The task: find the thickness of a film with (10-10) faces at which ZnO (wurtzite) has a mean nearest-neighbour distance of 1.90 Å, to within 0.01 Å. Each run is a PBE calculation in Quantum ESPRESSO 7.5. The choice is limited to 5.7, 8.5, 11.4 and 14.2 Å, the only settings at which runs can be made.

Start with 11.4 Å: the result is 1.94 Å. Too high. To learn which way to move, we run a second time at 8.5 Å and get 1.93 Å. The step helped but was too short. Continuing to 5.7 Å gives 1.90 Å. That is close enough to the target of 1.90 Å, and we are done after three runs.

Here are all the runs from this text, in the order they were carried out.

```json
[
  {"thickness (Å)": 11.4, "mean nearest-neighbour distance (Å)": 1.94},
  {"thickness (Å)": 8.5, "mean nearest-neighbour distance (Å)": 1.93},
  {"thickness (Å)": 5.7, "mean nearest-neighbour distance (Å)": 1.90}
]
```